Problem: for K2S (antifluorite), which share of S replaced by Se brings the band gap to 2.343 eV within 0.010 eV? Each trial is a PBEsol calculation in VASP. We may compute the crystal at 0, 25, 50, 75 and 100 % and at no other setting.

Run 1, at 100 %, gives 2.103 eV. An end setting was used first and its value is too low. Only one side is left to search, and 75 % comes next, with 2.141 eV. Right direction, but not far enough. Going on to 25 % gives 2.264 eV. The last step pointed the right way but stopped short. At 0 %, further on, the result is 2.339 eV. This is within the tolerance, and the search stops here, after four runs.